The target is a minimum direct gap of 7.1 eV, with a tolerance of 0.2 eV, and the candidates are 13 crystals that contain caesium. Their minimum direct gap is calculated individually with HSE06@PBE in GPAW 26.7.0. Before these calculations, the structures were relaxed with PBE.

The table below gives the known mean atomic mass of every candidate.

| candidate | structure | mean atomic mass (u) |
|---|---|---|
| CsRbI8 | Pc | 123.36 |
| Cs4PbCl6 | R-3c | 86.50 |
| Cs2InBiBrCl5 | I4mm | 84.68 |
| CsBiF6 | R-3 | 56.98 |
| Cs2Ba2Br3Cl3 | P-4m2 | 88.65 |
| Cs2Li2SiO4 | P-1 | 41.31 |
| CsCaIBr2 | Pmma | 91.94 |
| CsPbF3 | Amm2 | 79.42 |
| CsHSO4 | P2_1/c | 32.85 |
| Cs2TaNbO6 | Pmm2 | 63.57 |
| Cs2Cd2I3Cl3 | P-4m2 | 97.77 |
| CsSbF6 | R-3 | 46.08 |
| CsPH2O4 | P2_1/m | 28.74 |

Within crystals that contain caesium, those with a higher mean atomic mass have in earlier results mostly shown a smaller minimum direct gap. The next candidate is chosen with this in mind.

1. The search begins with Cs2Ba2Br3Cl3. Its minimum direct gap is 5.2 eV.
2. This is too low, so a crystal with a lower mean atomic mass is taken next: Cs2TaNbO6, with a mean atomic mass of 63.57 u. It gives 4.2 eV.
3. The result for Cs2TaNbO6 moved away from the target, contrary to the rule of thumb, so the mean atomic mass alone does not determine the outcome. The search continues. Since the value is too low, the search moves to a lower mean atomic mass and takes CsHSO4 (32.85 u), which yields 7.2 eV.

The crystal sought has thereby been found, after three runs in total.